Here is the search for a shear modulus of 96.7 GPa, within 2.0 GPa, among 11 crystals of space group R3 that contain oxygen. Each candidate was calculated in turn with PBE in VASP 6.6.1.

I have listed the formation energy for every candidate below, as known from earlier calculations.

| candidate | formation energy (eV/atom) |
|---|---|
| NaTiAgWO6 | -2.08 |
| ScGa3O6 | -2.22 |
| ScAl2InO6 | -2.70 |
| NaLiTa2O6 | -2.68 |
| Li2NbPO6 | -2.28 |
| Li2PbTeO6 | -1.33 |
| Mg2ZrGeO6 | -2.59 |
| ZnCdGe2O6 | -1.48 |
| LaSc3O6 | -3.49 |
| Mg2HfGeO6 | -2.64 |
| Mg2TiGeO6 | -2.53 |

Earlier results for crystals of space group R3 that contain oxygen show that those with a higher formation energy mostly have a lower shear modulus, so I used that to guide the choice.

The first candidate was ScGa3O6, and its shear modulus came out as 78.2 GPa. That is too low, so the next candidate needed a lower formation energy: ScAl2InO6, with -2.70 eV/atom. It gave 95.5 GPa. That matches the target of 96.7 GPa, so the search among the crystals ended here after two runs.